At which share of Ge replaced by Zr does the volume per atom of Pd4SiGe (P-6) come to 15.436 Å³, within 0.050 Å³? This is answered with calculations using PBE in Quantum ESPRESSO 7.5. At settings other than 0, 33.3, 66.7 and 100 %, no runs could be done.

The search begins at 33.3 %, and the result there is 15.294 Å³. This is too low, and one run does not show which way to go, so a second run is made at 0 %. It gives 14.922 Å³.

Because the last step went the wrong way, the next run is at 66.7 % instead. The result is 15.450 Å³. This is within the tolerance, so the search ended after three runs. If the runs are interpolated, the setting for exactly 15.436 Å³ is about 63.7 %.